## Candidates from crystals of space group I-42d with a required band gap

We look for a crystal among 10 crystals of space group I-42d whose band gap is 5.6 eV, to within 0.2 eV. Each candidate is calculated in turn with HSE06, using VASP. These calculations start from structures that had previously been relaxed with PBEsol. To guide the choice, the table below gives the known mean atomic mass of every candidate.

| candidate | mean atomic mass (u) |
|---|---|
| GeO2 | 35 |
| AlCuTe2 | 86 |
| Zn2GeO4 | 38 |
| SiO2 | 20 |
| Al2AsP | 40 |
| SnS2 | 61 |
| CdGeAs2 | 84 |
| Si2GeC | 35 |
| LiAlTe2 | 72 |
| ZnCdTe2 | 108 |

For crystals of space group I-42d, previous results indicate that the band gap is mostly smaller where the mean atomic mass is higher. This trend is used to choose candidates.

A first calculation, for Al2AsP, yields 2.2 eV.

This is too low, so a crystal with a lower mean atomic mass is next: SiO2, whose mean atomic mass is 20 u. It gives 7.6 eV.

That is above the target, so we choose Zn2GeO4, whose mean atomic mass of 38 u is higher. It gives 3.9 eV.

Since the value is too low, the next candidate is GeO2, with a lower mean atomic mass of 35 u. Its result is 5.7 eV.

It matches the target of 5.6 eV within the tolerance, and the search stops after four runs.